# Screening yttrium-doped crystals that contain oxygen for a chosen value of the substitution energy

Calculations with MACE-MPA-0 in MACE 0.3.16 are used, one candidate at a time, to find which of 10 yttrium-doped crystals that contain oxygen has a substitution energy of 1.386 eV to within 0.100 eV.

Earlier calculations give the distance to the site's neighbours of each candidate, as listed below.

```
candidate   crystal structure                     defect  mean distance to neighbours (Å)
Hf2SiSnO8               I-4m2  Y-doped, cell of 24 atoms                             2.20
CaCuO2                 P4/mmm  Y-doped, cell of 32 atoms                             2.44
Ba3Hf2SnO9             P4/mmm  Y-doped, cell of 30 atoms                             2.86
SrSc2O4                  Cmcm  Y-doped, cell of 42 atoms                             2.39
ZrO2                   Pca2_1  Y-doped, cell of 24 atoms                             2.32
ScTaO4                   P2/c  Y-doped, cell of 24 atoms                             2.26
Zr3HfO8                 P-4m2  Y-doped, cell of 48 atoms                             2.25
SrTiO3                 I4/mcm  Y-doped, cell of 40 atoms                             2.18
ZrHfO4                     Pc  Y-doped, cell of 24 atoms                             2.30
ScAl2InO6                  R3  Y-doped, cell of 40 atoms                             2.30
```

Earlier results for yttrium-doped crystals that contain oxygen show that those with a larger distance to the site's neighbours mostly have a lower substitution energy. This guides the choice among the candidates.

1. A first calculation for Y-doped ZrO2 yields 1.189 eV.
2. With the value too low, Y-doped ZrHfO4 follows, having a smaller distance to the site's neighbours of 2.30 Å. It gives 1.427 eV.

This crystal is therefore the one that was sought.